# Adjustment of thickness of a film with (11-20) faces to obtain a prescribed minimum direct gap for MgZn2O3 (P3m1)

It is to be determined at which thickness of a film with (11-20) faces the minimum direct gap of MgZn2O3 (P3m1) reaches 1.64 eV, within 0.02 eV. This is answered by calculations with PBEsol in Quantum ESPRESSO 7.5. The available settings are limited to 4.8, 6.5, 8.1 and 9.7 Å, and no runs are possible at other values.

The search is started at 4.8 Å, where 1.96 eV is found. The first run was made at the extreme setting of the range, and the value obtained there was too high. Only settings on one side remain, so 6.5 Å is run next. It gives 1.85 eV. The last step went in the right direction but not far enough, so the next run is made further on, at 9.7 Å. It gives 1.65 eV. The search therefore ends, the target of 1.64 eV having been reached within the tolerance after three runs.